Control of the mean nearest-neighbour distance of Lu2SiO5 (P2_1/c) by the biaxial strain in the (001) plane

The aim is to find the biaxial strain in the (001) plane that brings the mean nearest-neighbour distance of Lu2SiO5 (P2_1/c) to 1.8372 Å within 0.0003 Å. We calculate this with PBE in VASP. We compute this quantity only at -2.25, -1.5, -0.75 and 0 %.

We start at 0 % and obtain 1.8478 Å.

So far the value is too high. The known trend that stretching a crystal usually moves its atoms apart points toward -0.75 %, and the run there produces 1.8429 Å.

Drawing a straight line through the two latest results places the target at about -1.62 %. At the nearest setting, -1.5 %, we find 1.8379 Å.

The last step goes the right way but not far enough, so we continue to -2.25 %, which gives 1.8371 Å.

The result meets the tolerance, and no further runs are needed.